## Target film height of Sb4Se3S3 (single layer): scan over biaxial strain in its plane

The question was at which biaxial strain in its plane the film height of Sb4Se3S3 (single layer) would come to 6.948 Å, with a tolerance of 0.020 Å. Calculations with r2SCAN in VASP were used to answer it. Runs were limited to 0, +1, +2 and +4 %, and the answer was sought among these settings only.

A first run was made at +2 %. It gave 6.878 Å. This came out too low, but one run alone did not show the direction, so a second run followed at 0 %, giving 7.051 Å. The last two runs, joined by a straight line, pointed to about +1.2 %. The next run was therefore made at +1 %, the nearest available setting, and gave 6.962 Å. This was within the tolerance, and the search ended there.